# Screening of crystals that contain lanthanum for a target effective electron mass

Of 9 crystals that contain lanthanum, one is sought whose effective electron mass comes to 0.571 mₑ, within 0.020 mₑ. Each candidate is calculated in turn with LDA (VWN) in FLEUR. All structures come from an earlier relaxation with PBEsol.

The following table lists the band gap for every candidate, taken from earlier calculations.

```
candidate	structure	band gap (eV)
LaScO3	P3m1	3.472
LaTaO4	P-4m2	1.917
LaCuSeO	P4/nmm	1.415
CsLaS2	R-3m	2.274
La4Y2O9	C2/m	3.701
LaNiSb	half-Heusler	0.464
La2GaInO6	R-3	3.284
LaAlGa2O6	R3	2.979
LaLuO3	P3m1	3.975
```

Earlier results for crystals that contain lanthanum show that those with a larger band gap mostly have a larger effective electron mass. This guides the choice among the candidates.

First comes LaLuO3. Its effective electron mass is 1.115 mₑ. This is too high, so the next candidate has a smaller band gap: LaTaO4, at 1.917 eV. It gives 0.810 mₑ. To lower the result, a crystal with a smaller band gap is taken: LaCuSeO (1.415 eV). Its result is 0.567 mₑ. The result lies within the tolerance, so this crystal is the one sought. The search took three runs.